Using GPAW and PBEsol, a series of runs was performed on TiSnPb2O6 (R3m) to locate the biaxial strain in the (0001) plane at which its minimum direct gap equals 2.50 eV within 0.01 eV. The crystal structures used here had previously been relaxed with PBE. The setting may take the values -2, -1, 0, +1 and +2 % and no others.

A first calculation at 0 % gives a value of 2.41 eV.

As the value falls short of the target and the direction is not yet known, the next run is placed at +1 %. It gives 2.35 eV.

Since the last change was in the wrong direction, -1 % is tried instead and yields 2.46 eV.

A straight line through the last two runs reaches the target at about -1.7 %. The nearest available setting, -2 %, gives 2.50 eV.

This value meets the target within the tolerance, and the search is therefore complete.